Searching over the strain along [11-20] under uniaxial stress for a wanted volume per atom of ZnS (P6_3mc)

For ZnS (P6_3mc), we want to find the strain along [11-20] under uniaxial stress at which the volume per atom comes to 19.54 Å³, within 0.02 Å³. We answer this with calculations using r2SCAN in the unnamed code. We cannot choose any setting we like here. The only ones we can run are -2, -1, 0, +1 and +2 %.

The first run, at +1 %, gives 19.66 Å³. The value so far is too high. We know that stretching a crystal usually gives it more volume, so the next setting should lie on the side this points to. We try 0 %, which gives 19.57 Å³. That step helped, but the target is still ahead. We continue in the same direction to −2 %, which gives 19.40 Å³. The results at −2 % and 0 % lie on either side of the target. A setting between them, −1 %, is the natural next choice. It gives 19.49 Å³. The search stops here with no match. A straight line between the results for −1 % and 0 % reaches 19.54 Å³ at about −0.4 %, but those two neighbouring settings are the nearest we can use, and neither result is within the tolerance. The closer one is 0 %, at 19.57 Å³.